### Band gap of crystals that contain fluorine: selection of a candidate

The band gap of 11 crystals that contain fluorine is calculated one candidate after another with r2SCAN in Quantum ESPRESSO, until one is within 0.2 eV of 6.5 eV. The geometries were taken from earlier relaxations with PBEsol. Known values of mean atomic mass for each candidate are given in the table.

```
candidate   structure  mean atomic mass (u)
RbF         rock salt                 52.23
PdF2           rutile                 48.14
CsKH2F4          I422                 31.25
CsRbNaScF6     P4/nmm                 40.03
Cs2HgF4        I4/mmm                 77.49
K2HgF4         I4/mmm                 50.68
SrCa2F6        I4/mmm                 31.31
RbKMg2F6       P4/mmm                 28.72
SrF2         fluorite                 41.87
YF3              R-3c                 36.48
CsRbZrF6        P-3m1                 47.07
```

Among crystals that contain fluorine, a higher mean atomic mass has mostly gone together with a smaller band gap in earlier results, and the choice was made accordingly. The first candidate is YF3, with a band gap of 8.0 eV. Because the result is too high, SrF2 is calculated next, as its mean atomic mass of 41.87 u is higher. It gives 7.6 eV. A straight line through the last two results puts the target at a mean atomic mass of about 56.69 u. Of the candidates left, RbF comes nearest, with 52.23 u, and it gives 6.4 eV. With this result the search is complete: this crystal is the one required.